The question is at which strain along [0001] under uniaxial stress the volume per atom of MgZnO2 (R-3m) reaches 9.48 Å³, within 0.01 Å³. I answered it with PBEsol calculations in the unnamed plane-wave code. We can only run at -2.25, -1.5, -0.75 and 0 %, which means the closest match among those is the best we can report.

The first run, at 0 %, gives 9.53 Å³. The current value is too high, and stretching a crystal usually gives it more volume. That makes -1.5 % the sensible next step. It gave 9.45 Å³.

A straight-line fit to the last two runs points to about -0.94 %. The nearest setting is -0.75 %, with a result of 9.49 Å³. That sits within the tolerance of the target, so no further runs are needed. Total: three runs.